# Searching crystals that contain tin for a given minimum direct gap

Problem: which of the 13 crystals that contain tin has a minimum direct gap of 3.28 eV, to within 0.20 eV? The minimum direct gap is calculated with G0W0@PBEsol in VASP, one candidate at a time. The crystal structures had previously been relaxed with PBE.

Each candidate's mean atomic mass is already available and is listed here.

```
candidate                   mean atomic mass (u)
TiSnO4 (Pnc2)                                 38
SrSnO3 (cubic perovskite)                     51
CaSnO3 (cubic perovskite)                     41
Zn2SiSnO6 (R3)                                37
MgSnO3 (cubic perovskite)                     38
SnC (zinc blende)                             65
Si6GeSn (R3m)                                 45
Zr2NiPtSn2 (R3m)                             112
Ti2SnO6 (C222)                                34
SnC7 (P-43m)                                  25
CdSi2SnO7 (C2)                                36
Si7Sn (P-43m)                                 39
RbSnCl3 (cubic perovskite)                    62
```

We are guided by earlier results for crystals that contain tin: where the mean atomic mass is higher, the minimum direct gap is mostly smaller. Candidate 1 is CaSnO3, with a minimum direct gap of 3.92 eV. The result is too high, so a crystal with a higher mean atomic mass comes next: SrSnO3, with a mean atomic mass of 51 u. It gives 3.22 eV. That is close enough to the target, so this crystal is the answer.